Zr2HfCN2 (P3m1) and pressure: a step-by-step search for a wanted density

In this example we want to find the pressure at which the density of Zr2HfCN2 (P3m1) comes to 9.159 g/cm³, within 0.010 g/cm³. We answer this with calculations using PBE in VASP. Only 0, 2, 4, 6 and 8 GPa are available as settings for the runs, and any answer must be chosen from among them.

A first run at 0 GPa gives us 9.021 g/cm³. Because the current value is too low, we need to push it the other way. Here a basic physical fact helps: pressure raises the density. Following it, we choose 2 GPa and obtain 9.094 g/cm³. A straight line through the last two runs reaches the target at about 3.8 GPa. The nearest setting available is 4 GPa, and it gives 9.165 g/cm³. That result is close enough to the target, 9.159 g/cm³, and the search ends after three runs.